The question is which of these 16 crystals that contain tellurium has a maximum zone-centre phonon frequency without LO shift of 293 cm⁻¹, within 7 cm⁻¹. The maximum zone-centre phonon frequency without LO shift is calculated with PET-MAD-S 1.6 in UPET, one candidate at a time. For each candidate, the volume per atom from earlier calculations is as follows.

| candidate | structure | volume per atom (Å³) |
|---|---|---|
| LaMg2Te3F | P-6m2 | 25.542 |
| InGe4Bi3Te10 | Pm | 32.893 |
| Cd6Te5S | P-4m2 | 33.392 |
| Mg6Te5Se | P-3m1 | 25.321 |
| Mg2Hg4Te3S3 | P3m1 | 29.465 |
| MoTeO6 | Cmcm | 13.583 |
| CdTe | zinc blende | 35.207 |
| BaMo3Te3 | P6_3/m | 26.604 |
| Pb6Te2SeS3 | C2/m | 29.905 |
| Sn6TeSe2S3 | P4/mmm | 27.086 |
| ZnCd2Te3 | Cm | 32.854 |
| Zn3Cd3Te4Se2 | P3m1 | 29.680 |
| CdAu2SnTe4 | I-42m | 33.274 |
| Zn6TeSe3S2 | Pm | 22.552 |
| CsInTeSe | Pmm2 | 43.049 |
| MgSn4Te4Se | I4mm | 30.502 |

In earlier results for crystals that contain tellurium, the volume per atom and the maximum zone-centre phonon frequency without LO shift mostly move in opposite directions. A larger volume per atom therefore points to a lower maximum zone-centre phonon frequency without LO shift, and that guides the choice.

For MgSn4Te4Se, the first candidate, the result is 198 cm⁻¹.

That is too low, so the next pick has a smaller volume per atom: Sn6TeSe2S3, with 27.086 Å³. It gives 184 cm⁻¹.

The result for Sn6TeSe2S3 moved away from the target, against the rule of thumb, so the volume per atom is not all that matters here. The search goes on. To bring the value up, the next candidate has a smaller volume per atom: Zn6TeSe3S2 (22.552 Å³). The result is 301 cm⁻¹.

A linear estimate from the last two points places the target near a volume per atom of 22.862 Å³. The nearest candidate left is Mg6Te5Se (25.321 Å³), which gives 289 cm⁻¹.

That matches the target within the tolerance, so the search stops with this crystal.